For SiO2 (P3_121), the task is to tune the thickness of a film with (0001) faces until the minimum direct gap is 5.51 eV, within 0.01 eV. Each setting is calculated with HSE06@PBE in GPAW 26.7.0. The crystal structures were relaxed beforehand with PBEsol, a different method from the one used for these values. The available settings are 5.5, 7.3, 9.1 and 10.9 Å, and any answer must come from this list.

The search begins at 7.3 Å, with a result of 5.56 eV.

This is too high. A single run says nothing about which way the value moves, so we tried 10.9 Å as well and got 5.72 eV.

The value moved the wrong way, so the next setting is 5.5 Å, on the other side, with a result of 5.52 eV.

This result is inside the tolerance, so the search is complete.